We look for the share of Zn replaced by Mg that brings the mean nearest-neighbour distance of ZnSe (wurtzite) to 2.5093 Å within 0.0060 Å, calculating with PBE in GPAW 26.7.0. Within this protocol, a run can be made at each of 0, 25, 50, 75 and 100 %, and at no setting outside this list.

At 100 %, the starting point, the calculation gives 2.5928 Å. The value obtained at the extreme setting used first is too high. This leaves only the settings on one side to be examined, beginning with 50 %, for which the calculation gives 2.5114 Å. This meets the target of 2.5093 Å: at 50 % the value is 2.5114 Å. The search took two runs.